We want the biaxial strain in the (0001) plane that brings the strain normal to the plane of GaInSb2 (R3m) to 1.14 %, give or take 0.10 %. Calculations with PBEsol, run in VASP, are used to find it. For reference, the available settings are -2, -1, +1 and +2 %, and no others.

Starting at +2 %, the result is −1.17 %. −1 % was chosen next because a crystal that is stretched in a plane usually gets thinner across it and the last value was too low. It comes out at 0.56 %.

Drawing a straight line through the last two points puts the target near −2.0 %. We run the nearest available setting, −2 %, and get 1.13 %. That is within the tolerance of the target, so the search stops here after three runs.